We search 15 crystals of space group R3m that contain sulfur for a maximum zone-centre phonon frequency without LO shift of 207.45 cm⁻¹, within 10.00 cm⁻¹, running PBEsol in VASP 6.6.1 for one candidate at a time. Earlier calculations give the following values of bulk modulus for the candidates:

```
candidate    bulk modulus (GPa)
Sn2Pb3Se3S2                  56
MgCdS2                       60
Hg2TeS                       48
ZnBeTeS                      63
Hg5TeSeS3                    53
ZnAlAsS                      72
Be3CdSeS3                    78
Zn3CdSe2S2                   67
SnPbSeS                      57
Hg5Se4S                      53
ZnAlPS                       81
Cd5Se4S                      54
Li3NbTe3S                    10
ZnAlSbS                      57
GeSnSeS                      49
```

The choice is guided by earlier results for crystals of space group R3m that contain sulfur, where a higher bulk modulus mostly went along with a higher maximum zone-centre phonon frequency without LO shift.

1. The calculation for ZnAlPS, our first candidate, gives a maximum zone-centre phonon frequency without LO shift of 452.78 cm⁻¹.
2. The value is above the target. A lower bulk modulus is therefore sought, and GeSnSeS (49 GPa) is calculated next, giving 204.61 cm⁻¹.

The result is close enough to 207.45 cm⁻¹, so we have found the crystal we were after.